Suppose we want the band gap of Al4Sb3P (P-4m2) to be 0.787 eV, give or take 0.006 eV. What shear strain between [001] and [110] is needed? Calculations with PBE+D3(BJ), using Quantum ESPRESSO, will tell us. Note for beginners: the structures were not relaxed with the same method. That step was done beforehand with PBEsol. Each calculation has to use one of the settings listed here: 0, +1.5, +3 and +4.5 %.

A first run at 0 % returns 0.805 eV. Our first run sat at one end of the range of settings, and the value it gave was too high. The only way forward is towards the other end, so we try +3 % next and obtain 0.741 eV.

A straight line through the last two runs reaches the target at about +0.8 %. The nearest setting available is +1.5 %, which gives 0.786 eV. That is close enough to the target of 0.787 eV, and we can stop.